This section seeks the biaxial strain in the (100) plane at which Sr2NbAlO6 (P4/mmm) attains a density of 5.516 g/cm³, to within 0.010 g/cm³, using PBEsol as implemented in GPAW 26.7.0. Calculations are available only at -3, -2, -1 and 0 %, so the answer can be given only in terms of these settings.

The search begins at 0 %, where the calculation yields 5.436 g/cm³. The present value is too low. Given that stretching a crystal usually lowers its density, the appropriate step is towards -2 %, and the run at that setting returned 5.594 g/cm³. Drawing a straight line through the two most recent runs places the target at roughly -1.0 %, so the next run is made at the nearest available setting, -1 %, and gives 5.514 g/cm³. Since this agrees with the target of 5.516 g/cm³ within the tolerance, no further runs are needed.